### Locating the share of B replaced by Al at which BAs (zinc blende) reaches the wanted volume per atom

Task for BAs (zinc blende): tune the share of B replaced by Al until the volume per atom hits 13.873 Å³, within 0.500 Å³. All runs use PBEsol in VASP 6.6.1. The only settings we can calculate are 0, 25, 50, 75 and 100 %.

We start at 50 % and get 18.038 Å³. The result lies above the target. To find out which way to go, we run at 100 % and get 22.928 Å³. We fit a straight line to the last two runs, which hits the target near 7 %. The run at 0 %, closest to that, gives 13.632 Å³. That lies close enough to 13.873 Å³, and the search ends after three runs.